Screening of crystals that contain arsenic by Debye temperature

From a set of 13 crystals that contain arsenic, a crystal with a Debye temperature of 222 K, allowing a deviation of 6 K, is to be found. Each candidate is calculated individually in UPET 0.3.1 at the PET-OMAD-S+D3(BJ) level. Below, each candidate is listed with its volume per atom from earlier calculations.

```
candidate	structure	volume per atom (Å³)
Al2InSb2As	I-4m2	27.6
SrCaAsBr	P4/mmm	27.0
Ga5SbAs4	Cm	23.0
In6SbAs4P	Pm	27.8
Al2B2AsP3	Amm2	15.8
In6Sb2AsP3	P31m	27.8
Ga5As2P3	Imm2	20.5
Ga7Sb2As5	R3m	23.5
Al5SbAs2P2	I-4m2	22.3
Al2In4B2Sb3As5	C2	23.9
Al6GaAs6P	Imm2	21.9
Ga6SbAsP4	Cm	21.1
Al5Ga3In4As6P6	P1	22.5
```

The choice of candidates is guided by earlier results for crystals that contain arsenic, in which a larger volume per atom mostly goes with a lower Debye temperature.

The first candidate is SrCaAsBr, for which a Debye temperature of 267 K is obtained. The last result exceeds the target. A candidate with a larger volume per atom is therefore calculated: In6SbAs4P (27.8 Å³), which yields 226 K. This crystal is therefore accepted as the one looked for, and the search is concluded.